### A target minimum direct gap among crystals of space group I-42m that contain selenium

The task is to find, among 12 crystals of space group I-42m that contain selenium, a crystal with a minimum direct gap of 2.2 eV, to within 0.1 eV. Each candidate is calculated separately with HSE06 in the unnamed plane-wave code. A different method, r2SCAN, was used to relax the structures first. We start from what is known. The following table lists the mean atomic mass of each candidate.

| candidate | mean atomic mass (u) |
|---|---|
| Zn2AlAgSe4 | 73 |
| CdAg2SiSe4 | 84 |
| CdCu2SnSe4 | 84 |
| CdAg2GeSe4 | 90 |
| Mg2AlAgSe4 | 62 |
| MgAg2SnSe4 | 84 |
| Cu2ZnSnSe4 | 78 |
| Cu2HgSnSe4 | 95 |
| BaNa2SiSe4 | 66 |
| ZrZnCu2Se4 | 75 |
| AlAgHg2Se4 | 106 |
| MgCu2SnSe4 | 73 |

Among crystals of space group I-42m that contain selenium, a higher mean atomic mass has mostly gone with a smaller minimum direct gap in earlier results. This helps us decide which candidate to try. We begin with CdAg2SiSe4. Its minimum direct gap comes out as 1.4 eV. The value is below the target. We therefore choose Zn2AlAgSe4, which has a lower mean atomic mass of 73 u, and obtain 2.2 eV. This crystal meets the target of 2.2 eV. The search took two runs.